## The pressure that gives Ru (hcp) a chosen density

The question here is at which pressure the density of Ru (hcp) reaches 12.455 g/cm³, within 0.005 g/cm³. It is answered with EAM calculations in LAMMPS 22 Jul 2025. For this question the available runs cover 0, 1.5, 3 and 4.5 GPa only.

Starting at 0 GPa, the calculation gives 12.358 g/cm³. Given that pressure raises the density, a result that is too low calls for a move toward 1.5 GPa. The run there gives 12.406 g/cm³. By a linear estimate from the last two runs, the target should lie near 3.0 GPa. Using the closest available setting, 3 GPa, gives 12.440 g/cm³. Since the target has not yet been reached, the search continues in the same direction to 4.5 GPa, where the result is 12.467 g/cm³. No available setting reaches the target of 12.455 g/cm³ within the tolerance. It falls between the results of the neighbours 3 GPa and 4.5 GPa, of which 4.5 GPa, with 12.467 g/cm³, is the closer. Joining the two results with a straight line puts the target at approximately 3.8 GPa.

For reference, every run mentioned so far appears below, in the sequence in which it was performed.

| pressure (GPa) | density (g/cm³) |
|---|---|
| 0 | 12.358 |
| 1.5 | 12.406 |
| 3 | 12.440 |
| 4.5 | 12.467 |